One candidate at a time, PBE+D3(BJ) calculations in SIESTA 5.4.2 are used to find which of 11 crystals of three elements reaches an effective electron mass of 0.082 mₑ, to within 0.020 mₑ. Values of band gap for the candidates are known from earlier calculations and are given in the following table.

```
candidate,band gap (eV)
SiSnC2 (P6_3mc),1.08
GaInSe2 (Pmn2_1),0.43
GaAlN2 (R3m),2.72
CaMg3H8 (Immm),2.74
ZnIn2Se4 (I-42m),0.85
LiAgCl2 (R-3m),2.68
MgZn3Te4 (Pmm2),1.52
GaInS2 (P-3m1),1.08
Ca2MgF6 (Immm),6.65
BaLiP (P-62m),0.72
AlAgTe2 (I-42d),1.35
```

The selection was guided by earlier results for crystals of three elements, according to which those with a larger band gap mostly have a larger effective electron mass.

1. The first candidate is LiAgCl2. Its effective electron mass comes out as 0.386 mₑ.
2. This is too high, so a crystal with a smaller band gap is taken next: GaInSe2, with 0.43 eV. It gives 0.081 mₑ.

This crystal is the one sought, and the search ends here.